# Which biaxial strain in the (001) plane yields the wanted mean nearest-neighbour distance for InAu2Pd (P4/mmm)

The mean nearest-neighbour distance of InAu2Pd (P4/mmm) should come to 2.835 Å, within 0.004 Å. The biaxial strain in the (001) plane that achieves this is sought with LDA in SIESTA 5.4.2. The available settings are -3, -2, -1 and 0 %, and nothing in between can be run.

Run one: -3 %, giving 2.780 Å.
Current value: too low. It is known that stretching a crystal usually moves its atoms apart. Accordingly, -1 % comes next and gives 2.837 Å.
That is within the tolerance of the target, so the search ends.
Between the runs, exactly 2.835 Å would fall near -1.07 %.